# Lattice parameter a of CdPbS2 (P3m1) as a function of pressure

This section determines the pressure at which the lattice parameter a of CdPbS2 (P3m1) reaches 4.1358 Å, within 0.0060 Å. The question is answered by calculations with CHGNet 0.3.0 in the chgnet package. Only the settings 0, 0.5, 1, 1.5 and 2 GPa are accessible to calculation.

The search begins at 0 GPa, where the result is 4.2278 Å. It is known that pressure usually shortens the lattice parameters. As the value at this stage is too high, the search proceeds to 0.5 GPa, which gives 4.2007 Å.

The last two runs, joined by a straight line, indicate the target at roughly 1.70 GPa. The closest setting that can be used is 1.5 GPa, where the result is 4.1371 Å. The result is therefore close enough to the target of 4.1358 Å, and the search ends after three runs.